Among 14 crystals that contain niobium, one is sought whose formation energy equals -0.825 eV/atom within 0.060 eV/atom. The candidates are calculated one after the other with PET-MAD-S 1.6 in UPET. The values of volume per atom from earlier calculations are collected in the following table.

| candidate | volume per atom (Å³) |
|---|---|
| Nb3W3C5 (Cm) | 11.439 |
| Nb2AlC (P6_3/mmc) | 14.545 |
| Zr2TiNbN4 (P-6m2) | 11.063 |
| TiNbAl6 (C2/m) | 15.675 |
| Ta3NbC4 (Cmmm) | 11.140 |
| Ta4NbC5 (R-3m) | 11.144 |
| Nb2C (P-31m) | 14.119 |
| TaNbGe2 (P4/mmm) | 17.812 |
| TaNbN2 (Pmm2) | 10.840 |
| TaNb2N3 (C2/m) | 10.756 |
| TaNbCN (P321) | 11.841 |
| NbSn2 (Fddd) | 22.440 |
| HfNb3N4 (P-6m2) | 10.879 |
| TiNb (R-3m) | 17.664 |

Among crystals that contain niobium, a larger volume per atom has in earlier results mostly gone with a higher formation energy, and the search is guided accordingly. Starting with Nb2AlC, the calculated formation energy is -0.620 eV/atom. The value is too high. Taking Nb2C next, whose volume per atom is 14.119 Å³ and thus smaller, gives -0.605 eV/atom. The value for Nb2C departs from the target, contrary to expectation from the volume per atom. Other factors evidently play a part. The search proceeds. As the value exceeds the target, the next candidate should have a smaller volume per atom. This is TaNbCN, at 11.841 Å³, which gives -0.828 eV/atom. As this agrees with the target value of -0.825 eV/atom within the tolerance, this crystal is the one sought.